Which of 14 crystals of space group P3m1 has a maximum zone-centre phonon frequency without LO shift of 278.7 cm⁻¹, within 20.0 cm⁻¹? The candidates were calculated one at a time with MACE-MPA-0 in MACE to answer this.

For each candidate, the volume per atom is already known from previous calculations and is shown below.

```json
[
  {"candidate": "HfMoC", "volume per atom (Å³)": 13.7},
  {"candidate": "Ge2SnC3", "volume per atom (Å³)": 14.0},
  {"candidate": "NiIr2Mo2Si4", "volume per atom (Å³)": 15.7},
  {"candidate": "In6As5N", "volume per atom (Å³)": 27.2},
  {"candidate": "Cd6TeSe2S3", "volume per atom (Å³)": 29.2},
  {"candidate": "SiGe5", "volume per atom (Å³)": 22.8},
  {"candidate": "In5Cu6Ag", "volume per atom (Å³)": 18.5},
  {"candidate": "LiCrAsBr", "volume per atom (Å³)": 19.7},
  {"candidate": "Si4GeC", "volume per atom (Å³)": 17.4},
  {"candidate": "NbMo3C2N2", "volume per atom (Å³)": 10.5},
  {"candidate": "LiInSe2", "volume per atom (Å³)": 27.2},
  {"candidate": "TiVCrN3", "volume per atom (Å³)": 8.8},
  {"candidate": "Al7Co2Ni2Cu4", "volume per atom (Å³)": 14.1},
  {"candidate": "YGaInN3", "volume per atom (Å³)": 12.5}
]
```

The choice of candidates was guided by a trend seen earlier for crystals of space group P3m1: where the volume per atom is larger, the maximum zone-centre phonon frequency without LO shift is mostly lower. Starting with Al7Co2Ni2Cu4, the calculation yields 346.7 cm⁻¹. Being too high, the result leads to NiIr2Mo2Si4, a candidate with a larger volume per atom of 15.7 Å³. Its calculation gives 331.5 cm⁻¹. A straight line through the last two results puts the target at a volume per atom of about 21.3 Å³. Of the candidates left, SiGe5 comes nearest, at 22.8 Å³, and it gives 345.8 cm⁻¹. Contrary to the rule of thumb, SiGe5 takes the value further from the target, which shows that the volume per atom does not decide everything, and the search continues. Since the result lies above the target, the next candidate has a larger volume per atom. It is In6As5N, at 27.2 Å³, and it gives 508.5 cm⁻¹. That In6As5N moves the result away from the target shows that the volume per atom is not the only factor at work, and the search carries on. To bring the value down, the search moves to a larger volume per atom and takes Cd6TeSe2S3 (29.2 Å³), which gives 261.6 cm⁻¹. This crystal meets the target within the tolerance and ends the search.